# Density of SrZrNi4P4 (C2/m) as a function of biaxial strain in the (100) plane

This section determines the biaxial strain in the (100) plane at which the density of SrZrNi4P4 (C2/m) reaches 6.61 g/cm³, within 0.01 g/cm³. The question is answered by calculations with PBEsol in the unnamed plane-wave code. The set of permitted settings comprises -1.5, -1, -0.5 and 0 % and nothing beyond these.

The starting point is -1.5 %, which gives 6.65 g/cm³. The result so far is too high. The relation that stretching a crystal usually lowers its density determines the side on which the search continues, and the calculation at -0.5 % yields 6.58 g/cm³. A linear estimate based on the last two results places the target near -0.93 %. The run is therefore made at -1 %, the closest available setting, and yields 6.61 g/cm³. This agrees with the target within the tolerance, so no further calculation is required.